The question for Ga3AsPN (Cm) is this: at which biaxial strain in the (001) plane does its density come to 5.179 g/cm³, within 0.010 g/cm³? Calculations with PET-MAD-S 1.6 in UPET will tell us. The only settings at which we can run the calculation are -2, -1, 0, +1 and +2 %.

At -1 %, the first calculation gives a value of 5.248 g/cm³.

So far the result is too high. Physics tells us that stretching a crystal usually lowers its density, and following that hint we move to +1 %, where the value comes out at 5.121 g/cm³.

A straight line through the last two runs reaches the target at about +0.1 %. The nearest available setting is 0 %, which gives 5.184 g/cm³.

That falls within the tolerance, so no further runs are needed, and the search is complete after three runs.